The aim here is to find the biaxial strain in the (0001) plane at which the density of states near the Fermi level of TaNbC2 (P-6) comes to 0.543 states/eV per atom, within 0.004 states/eV per atom. Each step is a vdW-DF-cx calculation run in SIESTA. Note for reference: the atomic positions and cells were relaxed with PBEsol before these calculations were run. Since calculations could be done at -1.2, 0, +1.2 and +2.4 % only, the question must be answered among these values.

A first calculation at 0 % yields 0.519 states/eV per atom. Too low so far. Since one run alone does not show which way to go, a second one follows at +1.2 %, yielding 0.546 states/eV per atom. Since this is within the tolerance of the target value, the search is complete after two runs.